Calculations with LDA, run in CP2K, were set up to find the strain along [100] under uniaxial stress at which the volume per atom of YAl2GaN4 (C2/m) reached 9.975 Å³, give or take 0.006 Å³. Only a fixed set of settings was available for the simulations: -1, -0.5, 0, +0.5 and +1 %.

The initial run was made at 0 % and gave 9.924 Å³. The value so far was too low. Since stretching a crystal usually gives it more volume, the next run used +0.5 %, which gave 9.954 Å³. Fitting a straight line to the last two runs gave an estimate of about +0.85 %. The closest available setting was +1 %, and it yielded 9.986 Å³. The target of 9.975 Å³ lay between the results for +0.5 % and +1 %, two neighbouring settings, but neither came within the tolerance. The closer of the two was +1 %, at 9.986 Å³. A straight line between the two results reached the target at about +0.83 %.

For reference, the runs appear below in the sequence in which they were performed.

| strain (%) | volume per atom (Å³) |
|---|---|
| 0 | 9.924 |
| 0.5 | 9.954 |
| 1 | 9.986 |